Finding the pressure that gives NiAgAsBr (R3m) the wanted change in volume per atom

This page tracks a search: what pressure brings the change in volume per atom of NiAgAsBr (R3m) to -3.588 %, to within 0.400 %? The calculations use PBE in SIESTA. Only 1.5, 3, 4.5 and 6 GPa are available as settings for the runs.

The first run, at 4.5 GPa, gives -6.873 %. This is too low, and one run does not show which way to go, so we try 6 GPa next. It gives -8.710 %.

Fitting a straight line to the last two runs puts the target near 1.8 GPa. We take 1.5 GPa, the closest setting, which yields -2.648 %. The target lies between the results at 1.5 GPa and 4.5 GPa, so we try 3 GPa, which lies between them. It gives -4.866 %. Between 1.5 GPa and 3 GPa there is no further setting to try, and neither result falls within the tolerance of the target. The best we have is 1.5 GPa, which gives -2.648 %. Interpolating linearly, -3.588 % would lie at about 2.1 GPa.